Which of 9 films with (111) faces has an electron affinity of 3.276 eV within 0.080 eV? To answer this, the electron affinity was calculated candidate by candidate using LDA in CP2K. The table below lists the band gap of each candidate as known from earlier calculations.

| candidate | crystal structure | film | band gap (eV) |
|---|---|---|---|
| Ca3Br2F4(111) | – | 9 Å, Br at the surface | 4.303 |
| Ag2O(111) | Pn-3m | 8.1 Å | 0.544 |
| Na2Te(111) | antifluorite | 16.4 Å | 2.052 |
| Ca3Cl2F4(111) | – | 9 Å, Cl at the surface | 5.541 |
| Ge(111) | diamond | 6.6 Å, H-capped | 0.894 |
| CaF2(111) | – | 9 Å, F at the surface | 6.776 |
| Si(111) | diamond | 18.8 Å, H-capped | 0.774 |
| Mg2C(111) | antifluorite | 12.5 Å | 0.965 |
| CaCl2(111) | fluorite | 7.6 Å | 5.047 |

Among films with (111) faces, a larger band gap has mostly gone with a smaller electron affinity in earlier results, and the selection was made accordingly.

The first candidate is Mg2C(111), with an electron affinity of 1.833 eV. Since the value falls short of the target, Si(111) was taken next because of its smaller band gap of 0.774 eV. The result is 3.861 eV. Since the value exceeds the target, Ge(111) was taken next because of its larger band gap of 0.894 eV. The result is 3.298 eV. This crystal meets the criterion, and the search stops here.